Search over biaxial strain in the (100) plane for Zr2TaMoC4 (C2/m). Target density of states near the Fermi level: 0.356 states/eV per atom within 0.005 states/eV per atom. Each run is a PBE calculation in VASP 6.6.1. Calculations can be done for -3, -1.5, 0, +1.5 and +3 % and for no other settings.

The first run is at +3 %. It gives 0.401 states/eV per atom. Run one was at an extreme setting. The value was above the target. Only one direction is left to search. +1.5 % was tried next. Result: 0.381 states/eV per atom. A straight line through the last two runs reaches the target at about −0.4 %. The nearest available setting is 0 %. It gives 0.356 states/eV per atom. This is within the tolerance. The search ends here.

The runs described so far are collected in the table below, first to last.

```
strain (%)  DOS within 0.2 eV of the Fermi level (states/eV per atom)
3                                                               0.401
1.5                                                             0.381
0                                                               0.356
```